### V2O5 (Pmmn): finding the pressure that gives the wanted band gap

The question here is which pressure gives V2O5 (Pmmn) a band gap of 1.769 eV, within 0.007 eV. I calculated it with PBE+D3(BJ) in the unnamed plane-wave code. Runs are possible at 0, 0.5, 1 and 2 GPa and at no other settings.

First run: 0.5 GPa, result 1.806 eV.
The value is above the target. To see which direction lowers it, I ran 1 GPa next and got 1.769 eV.
That is close enough to 1.769 eV, so I ended the search here.